Using MACE and MACE-MPA-0, we search for the shear strain between [100] and [010] at which HfTi2NbO8 (Pm) reaches a mean nearest-neighbour distance of 1.9546 Å within 0.0008 Å. Calculations are available only at the following settings: 0, +1.2, +2.4 and +3.6 %.

The first run, at 0 %, gives 1.9820 Å. Here the first result is too high, and it came from an extreme setting. That leaves settings on one side only. Taking +1.2 % next, we obtain 1.9544 Å.

That value lies close enough to the target of 1.9546 Å, and the search stops after two runs. For exactly 1.9546 Å, interpolation between the runs gives about +1.19 %.